We ask at which strain along [001] under uniaxial stress the maximum zone-centre phonon frequency without LO shift of B4AsP3 (I-42m) reaches 808.79 cm⁻¹, within 0.90 cm⁻¹, and answer with PBEsol calculations in VASP. We restrict the search to -3, -2, -1 and 0 %, since these are the only settings at which a run is possible.

We begin at 0 %, which gives 801.71 cm⁻¹. Our first choice is the setting at one end of the range, and the result is too low. Only one side is left to search. We continue with -2 %, which gives 814.24 cm⁻¹. We fit a straight line to the last two runs and read off about -1.1 %. The run at -1 %, nearest to that, gives 808.25 cm⁻¹. We are now within the tolerance, so no further run is needed. The search takes three runs in total.